## Picking a crystal from the crystals that contain mercury by its band gap

Target: a band gap of 1.16 eV, within 0.08 eV, among 13 crystals that contain mercury. Calculations are r2SCAN in GPAW 26.7.0, one candidate per run. I collected the formation energy of the candidates from earlier calculations:

```
candidate             formation energy (eV/atom)
Cd3Hg3Te5Se (P3m1)                        -0.404
Zn4HgTe5 (I-4)                            -0.501
Hg5Te4Se (Imm2)                           -0.235
Zn2CdHg5Se4S4 (Amm2)                      -0.478
LaHg2 (P6/mmm)                            -0.576
Na2HgO2 (I4/mmm)                          -1.191
HgCdSe2 (P3m1)                            -0.514
Cs2Y2Hg2SeS5 (Amm2)                       -1.534
CdCu4HgSn2Te8 (Amm2)                      -0.242
Ag2HgSiTe4 (I-42m)                        -0.146
Zn4Be2Cd3Hg3S12 (Cm)                      -0.737
CsHgAs3O6 (R3)                            -1.195
Cu2HgPbS4 (I-42m)                         -0.320
```

For crystals that contain mercury, earlier results suggest that when the formation energy is higher, the band gap is mostly smaller. That guides my next pick.

1. Candidate 1 is CdCu4HgSn2Te8. Result: 0.00 eV.
2. The result is below the target, so I picked LaHg2, with a lower formation energy of -0.576 eV/atom. Result: 0.00 eV.
3. That is too low, so next is a crystal with a lower formation energy: CsHgAs3O6, at -1.195 eV/atom. It gives 1.96 eV.
4. The result is above the target, so I picked Zn4Be2Cd3Hg3S12, with a higher formation energy of -0.737 eV/atom. Result: 1.21 eV.

That matches 1.16 eV within tolerance, so I have my crystal.